### Screening crystals that contain zirconium for a target mean nearest-neighbour distance

This example shows how to search 10 crystals that contain zirconium for a mean nearest-neighbour distance of 2.530 Å, to within 0.020 Å, by calculating the mean nearest-neighbour distance of one candidate at a time with PBE in VASP.

Before we start, here is the mean atomic mass of each candidate, which is known in advance.

| candidate | mean atomic mass (u) |
|---|---|
| Zr2Zn4SiGeN8 (P1) | 41 |
| Sr4ZrTi3O12 (Im-3m) | 39 |
| Ca2ZrHfO6 (Fm-3m) | 45 |
| Zr3TaSi8 (C222) | 57 |
| ZrTa3C4 (Pm-3m) | 85 |
| ZrSi4Ge5 (R3m) | 57 |
| Ca2ZrTiO6 (Amm2) | 32 |
| ZrTi2NbSi4 (Pm) | 49 |
| Sc3Zr3FeTe2 (Amm2) | 80 |
| Zr4HfTa2N7 (C2/m) | 72 |

For crystals that contain zirconium, earlier results suggest that the mean nearest-neighbour distance is mostly larger where the mean atomic mass is higher. This is our guide in choosing the next candidate. We begin with Zr3TaSi8, which gives a mean nearest-neighbour distance of 2.621 Å. The result is above the target, so the next candidate should have a lower mean atomic mass. We choose ZrTi2NbSi4, with 49 u, and get 2.521 Å. This is within the tolerance, so this crystal is the one we were looking for.